The question here is at which biaxial strain in the (110) plane the band gap of ZrSiO4 (I4_1/amd) reaches 6.21 eV, within 0.02 eV. Calculations with HSE06 in the unnamed code answer it. Before these calculations, the structures were relaxed with r2SCAN, which is a different method from the one used for the values here. Since the calculations can only be done at 0, +1.5, +3 and +4.5 %, the question really comes down to which of these settings gets closest.

Starting at 0 %, the value is 6.45 eV. Starting at an extreme setting has a useful consequence here: the value was too high, so every remaining candidate lies on the same side. The next run used +1.5 % and returned 6.35 eV.

A straight line through the last two runs reaches the target at about +3.6 %. The nearest setting available is +3 %, which gives 6.20 eV. This result is within the tolerance, which ends the search.